## Searching crystals that contain bromine for a crystal with a chosen band gap

The task is to pick out, among 8 crystals that contain bromine, one with a band gap of 2.500 eV, within 0.080 eV. Each candidate is calculated in turn with LDA in Quantum ESPRESSO 7.5.

Each candidate's formation energy has been calculated before, and those values are collected below.

| candidate | formation energy (eV/atom) |
|---|---|
| Cd2IBr3 (P-6m2) | -0.8192 |
| Cs2Ga2Br3F3 (R3m) | -2.0375 |
| Cs2Tl2Br3F3 (R3m) | -1.8698 |
| Sr2CuBrO2 (R-3m) | -2.3515 |
| Cs2TiI2BrCl3 (Cm) | -1.8433 |
| Cs2Al2Br3F3 (R3m) | -2.2662 |
| Ba2CuBrO2 (R-3m) | -2.2833 |
| Cs2In2Br3F3 (R3m) | -2.0595 |

For crystals that contain bromine, previous calculations show that those with a higher formation energy usually have a smaller band gap, and the search makes use of this trend.

To start with, Ba2CuBrO2 is calculated and gives 2.208 eV. Since the value is below the target, the search moves to a crystal with a lower formation energy, namely Sr2CuBrO2 (-2.3515 eV/atom), which gives 2.520 eV. This result is close enough to the target of 2.500 eV, which makes this crystal the one sought.